The aim is a minimum optical phonon frequency of 79.70 cm⁻¹ for SiO2 (C2/c), within 0.50 cm⁻¹, and the biaxial strain in the (001) plane needed for it is determined by calculation (MACE-MPA-0, MACE). Only the settings -4.5, -3, -1.5 and 0 % are available for the runs.

A first run was made at −3 %, giving 85.46 cm⁻¹. As the value is too high and the direction could not yet be judged, a second run was carried out at 0 %. A value of 76.06 cm⁻¹ was obtained.

A straight line through the last two runs reaches the target at about −1.2 %. The nearest available setting, −1.5 %, was run next and gave 79.83 cm⁻¹. This agrees with the target of 79.70 cm⁻¹ within the tolerance. The search is therefore completed, after three runs.